### Searching crystals of space group Fmm2 for a target density of states near the Fermi level

Target: a density of states near the Fermi level of 0.452 states/eV per atom, within 0.020 states/eV per atom, among 8 crystals of space group Fmm2. Candidates were calculated one by one with PBEsol in SIESTA 5.4.2.

Previous calculations provide the mean nearest-neighbour distance for every candidate, listed below.

| candidate | mean nearest-neighbour distance (Å) |
|---|---|
| Cs4Ge3S3 | 2.826 |
| Ru | 2.584 |
| MnCoNi2B2 | 2.111 |
| Na3SbAs2Cl2 | 2.783 |
| TaWMo | 2.719 |
| CoNi2PtB2 | 2.152 |
| FeCoNi2B2 | 2.111 |
| In2AgSn2 | 3.010 |

The choice is guided by earlier results for crystals of space group Fmm2: in these, a larger mean nearest-neighbour distance usually comes with a lower density of states near the Fermi level. The search starts with CoNi2PtB2, giving 0.625 states/eV per atom. The result is above the target, so we moved to Ru, whose mean nearest-neighbour distance is larger at 2.584 Å. It gives 0.781 states/eV per atom. For Ru the value went the wrong way despite the rule of thumb, which shows that the mean nearest-neighbour distance does not decide everything. We carried on. Because the last value is too high, the next candidate should have a larger mean nearest-neighbour distance. In2AgSn2, at 3.010 Å, is chosen and yields 0.453 states/eV per atom. This meets the target of 0.452 states/eV per atom, so it is the crystal in question.